We want the strain normal to the plane of V3WO8 (Cmmm) to come to -0.627 %, within 0.200 %, and ask which biaxial strain in the (001) plane achieves this. The answer comes from r2SCAN calculations in VASP. The choice is restricted to -2, -1, +1 and +2 %, since these are the only settings at which a run can be made.

At -1 %, the starting point, the result is 0.808 %. So far the value is too high. Physics gives a clear hint here: a crystal that is stretched in a plane usually gets thinner across it. Following that hint, we move to +1 % and obtain -0.713 %. This meets the tolerance, and no further runs are needed.